Finding the pressure that gives TaNbO4 (Cmmm) a set volume per atom

The task: find the pressure that gives TaNbO4 (Cmmm) a volume per atom of 11.32 Å³, within 0.02 Å³. We calculate with PBEsol in VASP 6.6.1. We restrict the search to the settings we can compute, which are 0, 3, 6, 9 and 12 GPa.

Run one uses 0 GPa and yields 11.68 Å³.
Physics points the way here: pressure lowers the volume per atom. With the value too high, we pick 3 GPa. The result is 11.55 Å³.
The last two runs give a linear estimate of about 8.3 GPa. We choose 9 GPa, the closest setting, and find 11.31 Å³.
This is close enough. We end the search here.